# Screening crystals that contain indium for a chosen band gap

Which of 15 crystals that contain indium has a band gap of 2.19 eV, within 0.10 eV? I calculated the band gap with PBE in VASP 6.6.1, one candidate at a time. All calculations start from structures that I relaxed earlier with LDA.

For all candidates, the mean atomic mass was known beforehand. It is listed here.

```
candidate             mean atomic mass (u)
LiInO (P4/mmm)                        45.9
In2O3 (R-3c)                          55.5
GaInSb2 (Pmn2_1)                     107.0
AlIn2Sb3 (P3m1)                      103.7
Sc2AlIn3N6 (C2/m)                     45.4
GaInNi4 (P-6m2)                       69.9
AlInO3 (R3c)                          38.0
YInN2 (R-3m)                          57.9
Ba2GaInO4F2 (I4/mmm)                  56.1
InP (wurtzite)                        72.9
In2Si2O7 (C2/m)                       36.2
InAlSb2 (Ima2)                        96.3
InMo3S3 (P6_3/m)                      71.3
Al4GaInN6 (P3m1)                      31.4
Ga2In2Te3Se (Fmm2)                   103.9
```

I relied on a trend seen in earlier results for crystals that contain indium: where the mean atomic mass is higher, the band gap mostly falls. The first candidate is YInN2, and its band gap comes out as 1.90 eV. Since the result is too low, the next candidate has a lower mean atomic mass. I chose In2O3 (55.5 u), which gives 1.45 eV. Against the rule of thumb, In2O3 took the result further from the target. The mean atomic mass alone does not decide the outcome, and the search goes on. Since the result is too low, the next candidate has a lower mean atomic mass. I chose AlInO3 (38.0 u), which gives 2.73 eV. The linear estimate from the last two results is a mean atomic mass of about 45.4 u. Among the remaining crystals, Sc2AlIn3N6 with 45.4 u is nearest, and its result is 2.24 eV. This is the crystal sought, with a value that matches 2.19 eV within the tolerance.